At which pressure does ScNiO3 (P4mm) reach a lattice parameter a of 3.5657 Å, within 0.0010 Å? We answer this with PBEsol calculations in VASP. The available settings are 0, 1.5, 3, 4.5 and 6 GPa, and runs are limited to these.

A first run at 6 GPa returns 3.5463 Å. Next comes 3 GPa, chosen because pressure usually shortens the lattice parameters and the value so far is too low. This run gives 3.5590 Å. A straight line through the last two runs reaches the target at about 1.4 GPa. The nearest available setting is 1.5 GPa, which gives 3.5651 Å. This lies within the tolerance of the target, so the search ends after three runs.

Each of the runs just described is listed below, in the order in which it was made.

```
pressure (GPa)   a (Å)
6               3.5463
3               3.5590
1.5             3.5651
```